**Tuning of NbVN2 (Imm2) toward a target density of states near the Fermi level by means of the thickness of a film with (100) faces**

The thickness of a film with (100) faces at which the density of states near the Fermi level of NbVN2 (Imm2) reaches 0.696 states/eV per atom, within 0.009 states/eV per atom, is determined from calculations with PBEsol in VASP 6.6.1. Only the settings 4.3, 5.7, 7.1 and 8.5 Å could be sampled in the runs.

A first run at 8.5 Å gives 0.661 states/eV per atom.

With the first run placed at the extreme setting and its value too low, all remaining candidates lay on one side. Of these, 5.7 Å was calculated next and yielded 0.792 states/eV per atom.

Since the results at 5.7 Å and 8.5 Å bracket the target, an intermediate setting, 7.1 Å, is chosen. It yields 0.701 states/eV per atom.

The result therefore agrees with the target of 0.696 states/eV per atom within the tolerance, so no further runs were made. In total, three runs were required.